At which biaxial strain in the (0001) plane does the mean nearest-neighbour distance of La2LuAlO6 (R-3) reach 2.0329 Å, within 0.0010 Å? Calculations with PET-OMat-S in UPET 0.3.1 answer this. Each candidate setting must come from this list: -2.25, -1.5, -0.75 and 0 %.

Starting at 0 %, we get 2.0581 Å. So far the result is too high, and physics points the way: stretching a crystal usually moves its atoms apart. The search therefore tries -0.75 % and obtains 2.0491 Å. Drawing a straight line through the two latest points puts the target near -2.10 %. At -2.25 %, the nearest setting we can use, the value is 2.0329 Å. That is within the tolerance, so the search stops here.